# Identifying, among films with (100) faces that contain silicon, a crystal with a given work function

Among 10 films with (100) faces that contain silicon, a crystal with a work function of 3.89 eV, within 0.03 eV, was sought by calculating the work function of one candidate after another with PBEsol in VASP.

Earlier calculations give the mean nearest-neighbour distance for each candidate, as shown below.

| candidate | crystal structure | film | mean nearest-neighbour distance (Å) |
|---|---|---|---|
| Zr2TiTaSi4(100) | – | 7 Å, Ta at the surface | 2.50 |
| CaNi2Si2(100) | I4/mmm | 5.9 Å | 2.38 |
| YNi2Si2(100) | I4/mmm | 7.9 Å | 2.37 |
| Co2NiSi6(100) | I4/mmm | 7.5 Å | 2.29 |
| CoNi2Si6(100) | I4/mmm | 3.8 Å | 2.28 |
| BaSi(100) | – | 7 Å, Ba at the surface | 2.87 |
| EuPd2Si2(100) | I4/mmm | 4.2 Å | 2.50 |
| ZrCuSiP(100) | P4/nmm | 5.3 Å | 2.43 |
| ZrSiTe(100) | P4/nmm | 3.7 Å | 2.66 |
| TiSi(100) | Cmmm | 10.9 Å | 2.61 |

For films with (100) faces that contain silicon, earlier calculations indicate that the work function is mostly smaller where the mean nearest-neighbour distance is larger. The search made use of this.

A calculation for Zr2TiTaSi4(100), the first candidate, yields 3.95 eV.

The value being too high, the search turns to TiSi(100), which has a larger mean nearest-neighbour distance (2.61 Å). Its calculated value is 3.90 eV.

This crystal is therefore the one that was sought, and the search ended there.